Target: a maximum zone-centre phonon frequency without LO shift of 378.27 cm⁻¹ for LiScS2 (R-3m), within 1.00 cm⁻¹. Calculations with r2SCAN in the unnamed plane-wave code search over biaxial strain in the (0001) plane. Available settings for runs: -3, -2, -1 and 0 %, and none in between.

The first run, at 0 %, gives 371.88 cm⁻¹. The first run used the extreme setting and gave a value that is too low, so only settings on one side remain. The next is -1 %, which gives 378.94 cm⁻¹. This is within tolerance of the target, 378.27 cm⁻¹, and the search ends after two runs.